Calculations with r2SCAN in VASP 6.6.1 are made one candidate at a time, to find which of 12 crystals of four elements has an effective electron mass of 0.16 mₑ, within 0.02 mₑ.

Each candidate's minimum direct gap has been calculated before, and the values are listed below.

```
candidate,minimum direct gap (eV)
ZnCd5SeS5 (Cm),1.5
ScAl2GaN4 (Cm),3.8
AlGa2SbAs2 (Pm),0.6
AgAu3Bi4O8 (Imm2),1.8
KLaHf2O6 (Pmm2),4.3
Ba3Zr2HfO9 (Cmmm),4.0
NaAsNCl (R3m),2.0
Ge4Sn3Te6Se (Cm),0.5
Al4GaSb2As3 (R3m),0.4
MgZnSi2O6 (C2/c),4.9
Na2MgSiO4 (C222_1),4.5
LaLuY2O6 (Pm),4.5
```

Previous results offer a hint for crystals of four elements: where the minimum direct gap is larger, the effective electron mass is mostly larger too. To begin, NaAsNCl is calculated. Its effective electron mass is 0.53 mₑ. Since the value is above the target, Al4GaSb2As3 follows, its minimum direct gap of 0.4 eV being smaller. It returns 0.10 mₑ. Joining the last two results with a straight line points to a minimum direct gap of roughly 0.6 eV. That makes AlGa2SbAs2, with 0.6 eV, the next choice. It returns 0.07 mₑ. That result for AlGa2SbAs2 does not fit the rule of thumb, showing that more than minimum direct gap is at play. More candidates remain to be tried. To bring the value up, a crystal with a larger minimum direct gap is chosen: ZnCd5SeS5, at 1.5 eV. It gives 0.15 mₑ. This crystal fits, and the search ends here.